## Selection of films that contain gallium by minimum direct gap

The search seeks, among 12 films that contain gallium, one with a minimum direct gap of 3.05 eV to within 0.06 eV, calculating each candidate in turn with PBE in Quantum ESPRESSO 7.5. Earlier calculations provide the mean nearest-neighbour distance for every candidate, as shown below.

| candidate | crystal structure | film | mean nearest-neighbour distance (Å) |
|---|---|---|---|
| GaIn5P6(10-10) | P31m | 18.7 Å | 2.491 |
| GaInSbAs(11-20) | R3m | 6.6 Å | 2.610 |
| AlGa2In2P5(11-20) | R3m | 4.0 Å | 2.371 |
| Al3Ga2As5(11-20) | R3m | 8.1 Å | 2.463 |
| Ga2In3As5(010) | Cm | 6.4 Å | 2.559 |
| Ga3SbAsP(11-20) | P3m1 | 8.2 Å | 2.456 |
| GaInAsP(010) | Cm | 10.3 Å | 2.450 |
| AlGaO3(100) | C2/m | 17.7 Å | 1.864 |
| Al2GaInN4(100) | I-4 | 9.2 Å | 1.885 |
| GaInBi2(11-20) | P3m1 | 7.0 Å | 2.823 |
| Ga5As2P3(100) | I-4m2 | 4.0 Å | 2.337 |
| GaP(0001) | R-3m | 6.4 Å | 2.277 |

For films that contain gallium, earlier results indicate that the minimum direct gap mostly falls as the mean nearest-neighbour distance rises: a larger mean nearest-neighbour distance usually means a smaller minimum direct gap. This informs the selection. Ga3SbAsP(11-20) is taken first and gives 1.12 eV. Too low, so the search turns to a smaller mean nearest-neighbour distance, choosing AlGaO3(100) (1.864 Å), which gives 3.03 eV. This crystal meets the criterion, and the search concludes after two runs.